This section searches 11 crystals that contain selenium for one with an effective hole mass of 0.49 mₑ, within 0.02 mₑ, calculating one candidate at a time with mBJ in VASP. All calculations use structures relaxed beforehand with PBEsol.

For each candidate, earlier calculations provide the minimum direct gap:

| candidate | structure | minimum direct gap (eV) |
|---|---|---|
| Al2Ga2Bi2Se9 | Pbam | 1.101 |
| Si3GeAs4SeO | P1 | 1.088 |
| K2GaInSe4 | I-42m | 3.080 |
| Zn3SeS2 | I-4m2 | 3.335 |
| ZnCd2Se3 | I-4m2 | 2.117 |
| RbInSe2 | R-3m | 2.632 |
| Ca4PdSe6 | R-3c | 0.474 |
| ZnSnTeSe | P3m1 | 1.588 |
| ZnBeTeSe | P3m1 | 2.561 |
| Cd2HgTe2Se | P3m1 | 0.758 |
| MgZn4SeS4 | R3m | 3.156 |

Guiding the choice is a trend seen in earlier results for crystals that contain selenium: a larger minimum direct gap mostly goes with a larger effective hole mass.

1. First comes K2GaInSe4, whose effective hole mass comes out as 0.96 mₑ.
2. This is too high, so a crystal with a smaller minimum direct gap comes next: ZnCd2Se3, whose minimum direct gap is 2.117 eV. It gives 0.41 mₑ.
3. Linear estimate from the last two results: a minimum direct gap of about 2.257 eV. Nearest among those left is ZnBeTeSe with 2.561 eV. Its result is 0.43 mₑ.
4. Since the result is too low, the next candidate has a larger minimum direct gap. RbInSe2, with 2.632 eV, gives 0.70 mₑ.

No untried candidate has a minimum direct gap between 2.561 eV and 2.632 eV, which is where the results and the search rule place the wanted crystal. The search therefore stops here. Of the crystals computed, ZnBeTeSe came closest, with 0.43 mₑ.